Determination of the strain along [001] under uniaxial stress at which BaFe2As2 (I4/mmm) attains a specified density of states near the Fermi level

For BaFe2As2 (I4/mmm), the strain along [001] under uniaxial stress is to be found at which the density of states near the Fermi level equals 0.656 states/eV per atom within 0.004 states/eV per atom. Runs are made with PBEsol in the unnamed plane-wave code. The available settings are restricted to -1.6, -0.8, 0, +0.8 and +1.6 %.

The search is begun at 0 %, where 0.628 states/eV per atom is found. Too low a value is obtained, and with one run alone the direction cannot be judged. A second run at +0.8 % gives 0.648 states/eV per atom. The result moved toward the target without reaching it. Continuing to +1.6 % gives 0.668 states/eV per atom. The results for +0.8 % and +1.6 %, two adjacent settings, bracket the target of 0.656 states/eV per atom, yet neither lies within the tolerance, so no setting can be given. Of the two, +0.8 % comes closest, with 0.648 states/eV per atom. The target is reached at about +1.12 % when a straight line is drawn between the two results.